## Locating the pressure at which TiNiSi4 (Amm2) attains a target mean nearest-neighbour distance

The aim is to find the pressure at which the mean nearest-neighbour distance of TiNiSi4 (Amm2) reaches 2.4461 Å, within 0.0010 Å. This is determined by a series of MACE-MPA-0 calculations in MACE. Within this study, a crystal can be evaluated at 0, 2, 4 and 8 GPa only.

The first run, at 0 GPa, gives 2.4565 Å. The result up to this point is too high. Given that pressure usually brings the atoms closer together, the setting 2 GPa is examined next. It gives 2.4508 Å. A linear estimate from the last two runs places the target near 3.6 GPa. The closest setting available is 4 GPa, which yields 2.4457 Å. With this result inside the tolerance, the search is complete after three runs.